**Pressure needed for GeO2 (Pa-3) to reach a target volume per atom**

At which pressure does the volume per atom of GeO2 (Pa-3) come to 8.48 Å³, within 0.02 Å³? CHGNet 0.3.0+D3(BJ) calculations in the chgnet package were used to find out. The calculations could be set up at 0, 3, 6 and 12 GPa and at no other settings.

A first calculation at 0 GPa returned 8.89 Å³. It was known that pressure lowers the volume per atom. As the current value was too high, the search moved to 3 GPa, which gave 8.78 Å³. A straight-line estimate through the last two results gave roughly 11.2 GPa. Rounded to the nearest available setting, 12 GPa, this yielded 8.49 Å³. The tolerance was met, and the search ended here.